At which strain along [001] under uniaxial stress does the density of ZrHf2NbN4 (Cmmm) come to 10.93 g/cm³, within a tolerance of 0.01 g/cm³? This is established through calculations with r2SCAN using the unnamed code. Results can be obtained at -4.5, -3, -1.5 and 0 %, and at no other settings.

At 0 %, the first run produces a value of 10.79 g/cm³. It is known that stretching a crystal usually lowers its density. As the value at this stage is too low, the search proceeds to -3 %, which gives 10.93 g/cm³. With this result the target of 10.93 g/cm³ is met within the tolerance, and the search is complete.